### Biaxial strain in the (10-10) plane and the Fermi velocity of Ti2C (R-3m)

Calculations with PBE, performed in VASP 6.6.1, are used to determine the biaxial strain in the (10-10) plane at which Ti2C (R-3m) attains a Fermi velocity of 3.029 ×10⁵ m/s, within 0.005 ×10⁵ m/s. The crystal structures were relaxed beforehand with PBEsol, a different method from the one used for these values. The admissible settings for a run are limited to -1.5, -1, -0.5 and 0 %.

At 0 %, the first run yields 2.930 ×10⁵ m/s.

The value from the first run was too low, and that run already used an extreme setting. So the search can only go one way. -0.5 % comes next and gives 2.962 ×10⁵ m/s.

The straight line through the two most recent points crosses the target at about -1.55 %. A run at -1.5 %, the nearest available setting, gives 3.026 ×10⁵ m/s.

As this is within the tolerance of the target value, no further runs were made. The search required three runs.